For MgO (P6_3/mmc), the pressure is varied until the maximum zone-centre phonon frequency without LO shift comes to 550.24 cm⁻¹, within 4.00 cm⁻¹. The calculations use PBEsol in the unnamed plane-wave code. The available settings are 0, 4, 8, 12 and 16 GPa, and runs at any other setting are not possible.

The search begins at 0 GPa, which gives 532.19 cm⁻¹. Because the first run sat at the edge of the range and its value was too low, the search can only move in one direction. 4 GPa is next and yields 552.76 cm⁻¹. This matches the target within tolerance. Two runs in total.